This entry seeks the biaxial strain in the (010) plane at which Zr2HfTiO8 (Cm) has a density of 5.518 g/cm³. A deviation of 0.010 g/cm³ is accepted. The runs use r2SCAN in VASP 6.6.1. Each run must use one of the settings -0.75, 0, +0.75 and +1.5 %.

A first calculation at 0 % yields 5.497 g/cm³. The result up to now is too low. The relevant fact is that stretching a crystal usually lowers its density. This points toward -0.75 %. At -0.75 % the value is 5.549 g/cm³. No available setting meets the target of 5.518 g/cm³. The two neighbouring settings -0.75 % and 0 % bracket it. Both results fall outside the tolerance. The nearest is 0 %, which gives 5.497 g/cm³. Linear interpolation puts the target near -0.30 %.